Search over pressure for a target band gap of KLuS2 (R-3m)

I wanted to find the pressure at which the band gap of KLuS2 (R-3m) reaches 2.61 eV, within 0.01 eV, using r2SCAN calculations in VASP 6.6.1. In this setup, runs are possible only at 0, 0.5, 1 and 2 GPa.

I started at 0 GPa and obtained 2.71 eV. Because the first result was too high at the extreme setting, only one side of the range is left to search. I took 0.5 GPa next and obtained 2.69 eV.

A straight line through the last two runs reaches the target at about 2.50 GPa. The nearest available setting is 2 GPa, which gave 2.61 eV. The result lies within the tolerance of the target, so no further runs are needed.